## Searching crystals that contain nitrogen for a target elastic constant C13

The task: find one of 12 crystals that contain nitrogen whose elastic constant C13 is 105.54 GPa, within 4.00 GPa. We calculate candidates one by one with rVV10 in the unnamed code. The table below shows the mean nearest-neighbour distance for each candidate, taken from earlier calculations.

```
candidate	structure	mean nearest-neighbour distance (Å)
Al2PN	P-6m2	2.111
B6PN5	R32	1.504
ZrN	rock salt	2.313
BN	R3m	1.453
B3AsN2	P6_3/mmc	1.677
InBPN	P-6m2	1.988
AlN	P-6m2	1.817
BN	P6_3/mmc	1.452
ZnCN2	R-3m	1.478
TiN	rock salt	2.136
CuH12C4N20Cl2	P4nc	1.241
Sc5InSbN5	P3m1	2.172
```

For crystals that contain nitrogen, earlier results link the two properties: when the mean nearest-neighbour distance is larger, the elastic constant C13 is mostly higher. We choose candidates with this in mind.

1. First we calculate B6PN5. We get -0.66 GPa.
2. Below the target. Next comes Sc5InSbN5, with a larger mean nearest-neighbour distance of 2.172 Å. It gives 86.05 GPa.
3. We need a higher value, so we move to a larger mean nearest-neighbour distance. ZrN has 2.313 Å and gives 103.13 GPa.

This crystal meets the target. No further calculation is needed.